The aim is to find the biaxial strain in the (0001) plane at which InCoNi (P3m1) has a mean nearest-neighbour distance of 2.5376 Å to within 0.0010 Å. Each run is a SevenNet-l3i5 calculation in SevenNet. Runs are restricted to 0, +1, +2 and +3 %, with no intermediate settings possible.

The first run, at 0 %, gives 2.5619 Å. Since the first run, at the extreme setting, came out too high, the search can only move in one direction. +2 % comes next and gives 2.5447 Å. A straight line through the last two results puts the target near +2.8 %. We run the nearest available setting, +3 %, and get 2.5373 Å. This meets the target within the tolerance, which ends the search.

Below is a list of all runs, from first to last.

| strain (%) | mean nearest-neighbour distance (Å) |
|---|---|
| 0 | 2.5619 |
| 2 | 2.5447 |
| 3 | 2.5373 |